**Finding the share of S replaced by Se that gives LaS (rock salt) a target density**

For LaS (rock salt), we search for the share of S replaced by Se that gives a density of 5.605 g/cm³ within 0.040 g/cm³, using PBE in Quantum ESPRESSO. Runs exist only at the following settings: 0, 33.3, 66.7 and 100 %.

A first run at 66.7 % returns 6.118 g/cm³.

Since the value is too high and one run gives no direction, the next run goes to 0 %. It returns 5.579 g/cm³. This lies within the tolerance, so the search stops.